## A search among crystals of space group P2/m that contain nickel for a chosen maximum zone-centre phonon frequency without LO shift

Among 15 crystals of space group P2/m that contain nickel, I wanted to find one with a maximum zone-centre phonon frequency without LO shift of 323.57 cm⁻¹, allowing 5.00 cm⁻¹. Rather than calculating all of them, I computed the maximum zone-centre phonon frequency without LO shift with SevenNet-l3i5 in SevenNet for one candidate after another.

The following table shows the mean atomic mass for each candidate, known in advance.

```
candidate	mean atomic mass (u)
Ni2PtSi4Ge	62.2
Mn2CoNi	56.9
CoNiRu2	79.9
Fe2NiIr	90.7
FeCoNi	57.8
CoNi2IrSi8	49.4
MnCoNi2	57.8
CoNi2Pd	70.7
CoNiPt2	126.9
Fe2NiRu	67.9
CoNi4Ru3	74.6
CoNi2Pt	92.8
FeCo2Ni	58.1
Ni2CuAuSn4	106.6
Fe2CoNi	57.3
```

For crystals of space group P2/m that contain nickel, previous results indicate that the maximum zone-centre phonon frequency without LO shift is mostly lower when the mean atomic mass is higher. This tells me which candidate to take next. A first calculation, for Fe2NiRu, gives 277.02 cm⁻¹. This is too low, so I turned to a crystal with a lower mean atomic mass: CoNi2IrSi8, whose mean atomic mass is 49.4 u. It gives 368.67 cm⁻¹. The straight line through the previous two points meets the target at a mean atomic mass near 58.5 u. I chose FeCo2Ni, at 58.1 u, as the nearest remaining candidate and found 281.08 cm⁻¹. On a linear estimate, the target corresponds to a mean atomic mass of about 53.9 u. Among the candidates not yet tried, Mn2CoNi is closest with 56.9 u. Its result is 385.45 cm⁻¹. The result is above the target. Moving to a higher mean atomic mass, I took FeCoNi, at 57.8 u, which gives 249.51 cm⁻¹. Too low. The next choice is therefore Fe2CoNi, with a lower mean atomic mass of 57.3 u. Its result is 326.32 cm⁻¹. This crystal is the one sought, and six runs were enough to find it.